Search among films that contain tantalum for a wanted ionisation energy

Calculations with PBEsol in SIESTA 5.4.2 were run one candidate at a time to find which of 13 films that contain tantalum had an ionisation energy of 6.0 eV, within 0.1 eV.

We started from the band gap of the candidates, which earlier calculations had already provided, as given below.

| candidate | crystal structure | film | band gap (eV) |
|---|---|---|---|
| TaAgS3(001) | Pnma | 6.1 Å | 0.486 |
| Li2TaNbO6(010) | Amm2 | 6.6 Å | 3.901 |
| TaCuS3(001) | Pnma | 11.7 Å | 0.401 |
| Ta2O5(001) | C2/c | 8.0 Å | 2.901 |
| TaSeN(010) | P2_1/c | 5.7 Å | 0.489 |
| Na2TaNbO6(11-20) | R-3 | 8.2 Å | 2.429 |
| MgTa2O6(100) | P4_2/mnm | 4.7 Å | 3.287 |
| TaAgO3(11-20) | R-3c | 5.5 Å | 2.327 |
| NaTaO3(001) | Pnma | 8.2 Å | 2.235 |
| LaTaO4(010) | C2/c | 17.1 Å | 3.661 |
| ScTaO4(001) | P2/c | 5.1 Å | 2.909 |
| TaAlO4(001) | P2/c | 9.8 Å | 2.894 |
| YTaO4(001) | P2_1 | 5.3 Å | 2.961 |

Previous results for films that contain tantalum pointed to a higher ionisation energy in those with a larger band gap, and this served as the guide for the search. We started with TaCuS3(001), which gave 5.6 eV. Because the last result was too low, TaSeN(010), with a larger band gap of 0.489 eV, was calculated next and gave 6.0 eV. This was the crystal we had been looking for, and the search ended there.